**Finding the biaxial strain in the (11-20) plane at which KIn9Ni2 (P6/mmm) reaches a chosen in-plane stress**

The aim here is to find the biaxial strain in the (11-20) plane at which the in-plane stress of KIn9Ni2 (P6/mmm) reaches −1.1 GPa, within 0.1 GPa. This is done with calculations using PET-OMat-S in UPET. It should be kept in mind that runs are possible only at -2, -1, +1 and +2 %.

The search starts at −1 %, where the result is −0.7 GPa. The current result is too high. From physics it is known that more stretching needs more tensile stress. Following this, the next run used −2 % and gave −1.4 GPa. The target of −1.1 GPa lies between the results for −2 % and −1 %, which are neighbouring settings, but neither result is within the tolerance. The closest is −2 %, with −1.4 GPa. A straight line between the two results reaches the target at about −1.6 %.